Selecting from nickel-doped crystals that contain nitrogen by change in volume per atom

Among 8 nickel-doped crystals that contain nitrogen, we seek one with a change in volume per atom of -1.22 % ± 0.06 %, computing candidates in turn with PET-OMat-S using UPET.

Each candidate's distance to the site's neighbours, taken from earlier calculations, is listed in the table.

```
candidate  crystal structure                      defect  mean distance to neighbours (Å)
HfN                rock salt  Ni-doped, cell of 32 atoms                             2.31
TiCrN2                P4/mmm  Ni-doped, cell of 32 atoms                             2.13
CuCSN                    R3m  Ni-doped, cell of 32 atoms                             1.85
NbVN2                   Pmm2  Ni-doped, cell of 32 atoms                             2.23
CrW2MoN4               P-3m1  Ni-doped, cell of 32 atoms                             2.16
Li3N                  P6/mmm  Ni-doped, cell of 32 atoms                             2.13
WN                   WC type  Ni-doped, cell of 36 atoms                             2.27
TiN                rock salt  Ni-doped, cell of 32 atoms                             2.14
```

Guided by earlier results, in which nickel-doped crystals that contain nitrogen with a larger distance to the site's neighbours mostly show a larger change in volume per atom, the search proceeds accordingly. Ni-doped TiN is tried first, with a change in volume per atom of -0.35 %. Too high. A smaller distance to the site's neighbours is needed, so Ni-doped CuCSN (distance to the site's neighbours 1.85 Å) is calculated, giving -1.20 %. With this result, the crystal matching -1.22 % is found.